Tuning the density of In5As3P2 (Imm2) by biaxial strain in the (010) plane

Task: find the biaxial strain in the (010) plane at which the density of In5As3P2 (Imm2) reaches 5.28 g/cm³, within 0.01 g/cm³. Calculations with LDA in CP2K 2026.2 answer this. At -0.75, 0, +0.75 and +1.5 % a run is possible, and at no other setting.

Starting at +0.75 % yields 5.34 g/cm³.

Current value: too high. It is known that stretching a crystal usually lowers its density. Accordingly, +1.5 % comes next and gives 5.29 g/cm³. This lies within the tolerance. Done in two runs.